The target is a density of 4.335 g/cm³ for Mg2TiGeO6 (R3), with an accepted deviation of 0.009 g/cm³. The required biaxial strain in the (10-10) plane is found from a series of PBE calculations in VASP 6.6.1. Calculations can be performed only at -2.4, -1.6, -0.8 and 0 %.

At 0 %, a value of 4.274 g/cm³ is obtained in the first run. The next setting is -1.6 %, since the value so far is too low and stretching a crystal usually lowers its density. The run with -1.6 % returns 4.363 g/cm³. A straight line through the last two runs reaches the target at about -1.10 %. The nearest available setting, -0.8 %, is used next and gives 4.318 g/cm³. The target of 4.335 g/cm³ is bracketed by the results for -1.6 % and -0.8 %, two adjacent settings, and no further setting can be tried. Since neither result is within the tolerance, the search is ended without a match. The closest result, 4.318 g/cm³, belongs to -0.8 %. Interpolating linearly gives about -1.10 % for the target.